Required biaxial strain in the (001) plane for a target mean nearest-neighbour distance in Zr4HfC2N3 (Cm)

The mean nearest-neighbour distance of Zr4HfC2N3 (Cm) depends on the biaxial strain in the (001) plane. Target: 2.287 Å, tolerance 0.002 Å. Each run is a PBE calculation in the unnamed code. Runs are possible at -2.4, -1.6, -0.8 and 0 % only.

At 0 %, the first calculation gives 2.296 Å. The last result was too high. The next step follows because stretching a crystal usually moves its atoms apart. It is -0.8 %, which gives 2.288 Å. This is within the tolerance. The search ends after two runs.